A target mean nearest-neighbour distance among crystals of two elements

To find which of 11 crystals of two elements reaches a mean nearest-neighbour distance of 2.4367 Å within 0.0300 Å, the candidates are calculated one by one with PBE+D3(BJ) in the unnamed code.

Each candidate's mean atomic mass is known in advance, as the following table shows.

| candidate | mean atomic mass (u) |
|---|---|
| AuBi (P4/mmm) | 203.0 |
| TaSe2 (R3m) | 113.0 |
| FeSe2 (Pnnm) | 71.3 |
| GeP (C2/m) | 51.8 |
| IrRu3 (Cu3Au type) | 123.9 |
| MgO (P4/nmm) | 20.2 |
| NiS (P4/nmm) | 45.4 |
| CdSe5 (Pmn2_1) | 84.5 |
| In2Se3 (Pnma) | 93.3 |
| NbS2 (CdI2 type) | 52.3 |
| In2Te3 (Immm) | 122.5 |

For crystals of two elements, earlier results indicate that a higher mean atomic mass usually comes with a larger mean nearest-neighbour distance. The search uses this as a guide.

First, FeSe2 is calculated, giving a mean nearest-neighbour distance of 2.3396 Å. Next comes CdSe5, chosen for its higher mean atomic mass of 84.5 u because the last result was too low, and it yields 2.4223 Å. Here the tolerance is met, and this crystal is the one that was looked for.